Searching among films with (110) faces for a given ionisation energy

Candidates from a set of 12 films with (110) faces are calculated in turn, with LAK in VASP, until one has an ionisation energy within 0.10 eV of 5.23 eV. The geometries come from an earlier relaxation with r2SCAN. Earlier calculations give the band gap for every candidate. The values are as follows.

```
candidate	crystal structure	film	band gap (eV)
InAs(110)	zinc blende	8.6 Å	1.3
Li4HN(110)	I4_1/a	6.8 Å	1.9
BAs(110)	zinc blende	11.8 Å	0.6
HfSnO4(110)	I4_1md	4.8 Å	3.0
HgS(110)	zinc blende	4.2 Å	1.5
SnSeS(110)	Imma	5.3 Å	1.5
ZnTe(110)	zinc blende	4.3 Å	2.7
BSi2As(110)	I-42d	3.6 Å	0.4
LiCl(110)	rock salt	19.7 Å	5.8
InSb(110)	zinc blende	13.8 Å	0.9
Ba2YNbO6(110)	Fm-3m	9.0 Å	2.5
RbNaF2(110)	P4/mmm	13.2 Å	5.2
```

Previous results for films with (110) faces relate the two properties. Those with a larger band gap mostly have a higher ionisation energy, and this directs the choice. For the first candidate, InSb(110), the calculated ionisation energy is 4.70 eV. The result falls short of the target. The next candidate should have a larger band gap, and HgS(110), at 1.5 eV, is chosen. It yields 5.80 eV. A straight line through the two most recent points reaches the target at a band gap of roughly 1.2 eV. The nearest candidate left is InAs(110), at 1.3 eV, and its result is 5.21 eV. The target was 5.23 eV. This crystal meets it within the tolerance, so the search stops here.